Setting the volume per atom of RuPbBi2O6 (Pmm2) by pressure

Which pressure gives RuPbBi2O6 (Pmm2) a volume per atom of 16.50 Å³? A deviation of up to 0.10 Å³ is accepted. The volume per atom is calculated with r2SCAN in the unnamed plane-wave code. Calculations can be done for 0, 4, 8 and 12 GPa and for no other setting.

Start at 8 GPa. This gives 14.46 Å³. So far the result is too low. We know that pressure lowers the volume per atom. That points to 4 GPa, which gives 15.30 Å³.

Assuming a straight line through the last two runs, the target falls at about -1.7 GPa. The nearest setting, 0 GPa, gives 16.44 Å³. Close enough to the target of 16.50 Å³. The search ends after three runs.

Below is every run so far, listed in order of execution.

| pressure (GPa) | volume per atom (Å³) |
|---|---|
| 8 | 14.46 |
| 4 | 15.30 |
| 0 | 16.44 |